# Screening crystals that contain selenium for a given effective hole mass

The question is which of 12 crystals that contain selenium has an effective hole mass of 0.60 mₑ, within 0.02 mₑ. The effective hole mass was calculated for one candidate at a time, with PBE in Quantum ESPRESSO.

From earlier calculations, the minimum direct gap is already available for all candidates:

<table>
<tr><th>candidate</th><th>structure</th><th>minimum direct gap (eV)</th></tr>
<tr><td>Pb3SeS2</td><td>I4/mmm</td><td>0.4</td></tr>
<tr><td>CsInTeSe</td><td>Fmmm</td><td>1.5</td></tr>
<tr><td>Mg2Zn2TeSeS2</td><td>P1</td><td>1.4</td></tr>
<tr><td>MgSeO</td><td>R3</td><td>1.5</td></tr>
<tr><td>Zn7Te2Se2S3</td><td>Imm2</td><td>0.9</td></tr>
<tr><td>Tl3AsSe3</td><td>R3m</td><td>0.8</td></tr>
<tr><td>Mg7Te6Se</td><td>R-3m</td><td>1.0</td></tr>
<tr><td>Mg8Te3Se4S</td><td>P3m1</td><td>1.5</td></tr>
<tr><td>Zn4TeSe3</td><td>P-43m</td><td>0.9</td></tr>
<tr><td>Mg3Se2S</td><td>P3m1</td><td>2.6</td></tr>
<tr><td>Mg2Zn3Te4Se</td><td>R3m</td><td>0.6</td></tr>
<tr><td>Bi2Se3</td><td>Pnma</td><td>0.9</td></tr>
</table>

The choice of the next candidate is guided by earlier results for crystals that contain selenium, in which a larger minimum direct gap mostly coincided with a larger effective hole mass.

The calculation for Mg2Zn2TeSeS2, the first candidate, gives 0.44 mₑ. Since the result is below the target, I chose a crystal with a larger minimum direct gap, namely CsInTeSe (1.5 eV), which gave 0.57 mₑ. That is too low, so the next candidate should have a larger minimum direct gap: Mg3Se2S, at 2.6 eV. It gave 0.59 mₑ. This is the crystal in question, and the search ends after three runs.